For GeSb2Te2Se2 (R-3m), which pressure gives a mean nearest-neighbour distance of 2.8713 Å within 0.0009 Å? Calculations with MACE-MPA-0 in MACE 0.3.16 decide. Only the settings 0, 0.5, 1 and 2 GPa are available for calculation.

At 0 GPa, the first run gives 2.8808 Å. Result so far: too high. Known relation: pressure usually brings the atoms closer together. Next setting accordingly: 1 GPa. Value: 2.8710 Å. That meets the target of 2.8713 Å within the tolerance, so no further run is needed. Interpolation between the runs places exactly 2.8713 Å at about 0.969 GPa.